## Finding the pressure that gives HfO2 (P2_1/c) a chosen minimum direct gap

This search looks for the pressure that gives HfO2 (P2_1/c) a minimum direct gap of 4.17 eV, to within 0.02 eV. Each run is a PBEsol calculation in GPAW. Calculations are available only at 0, 2.5, 5 and 7.5 GPa.

At 0 GPa, the first result is 3.98 eV. A result that is too low at an extreme setting leaves settings on one side only. The search therefore continued with 5 GPa. This run gave 4.18 eV. The result lies within the tolerance. No further runs were needed.